What biaxial strain in the (010) plane brings the volume per atom of VCrO4 (Cmcm) to 11.43 Å³, within 0.02 Å³? This was settled by calculations with PBEsol, using VASP 6.6.1. No runs can be made at settings other than 0, +0.8, +1.6 and +2.4 %.

The search was started at 0 %, where 11.37 Å³ was obtained. So far the value is too low. The next setting, +0.8 %, was picked on the side indicated by the fact that stretching a crystal usually gives it more volume, and it gave 11.46 Å³. The search ended without a suitable setting. The results for 0 % and +0.8 %, which are neighbours among the available settings, enclose the target of 11.43 Å³, yet both lie outside the tolerance. +0.8 % comes closest, at 11.46 Å³, and linear interpolation between the two gives about +0.53 % for the target.